The strain along [11-20] under uniaxial stress at which Si3Sn (P3m1) reaches a target volume per atom

To find the strain along [11-20] under uniaxial stress for which the volume per atom of Si3Sn (P3m1) is 23.336 Å³ (within 0.020 Å³), I ran a series of PET-OMAD-S calculations in UPET. Only -1.6, -0.8, 0, +0.8 and +1.6 % can be used as settings.

The first run, at 0 %, gives 23.247 Å³. At this point the result was too low. It is known that stretching a crystal usually gives it more volume, so the next run used +1.6 % and gave 23.414 Å³.

Drawing a straight line through the two most recent results puts the target at roughly +0.85 %. The nearest setting I can use is +0.8 %. It gives 23.331 Å³. This is within the tolerance of the target, so I stopped the search here.